Calculations with HSE06@PBE in GPAW locate the strain along [100] under uniaxial stress that brings the band gap of SiO2 (I4_1/amd) to 7.96 eV, within 0.01 eV. Structural relaxation preceded the calculations and was done with PBE. The computed data cover only the settings -2.4, -1.6, -0.8 and 0 %.

A first calculation at 0 % yields 7.84 eV. Since the result at the extreme setting was already too low, the search continues on the one remaining side with -0.8 %, which gives 7.90 eV.

A straight line through the last two runs reaches the target at about -1.60 %, and the nearest available setting, -1.6 %, gives 7.96 eV. This is within the tolerance of the target, and the search ends.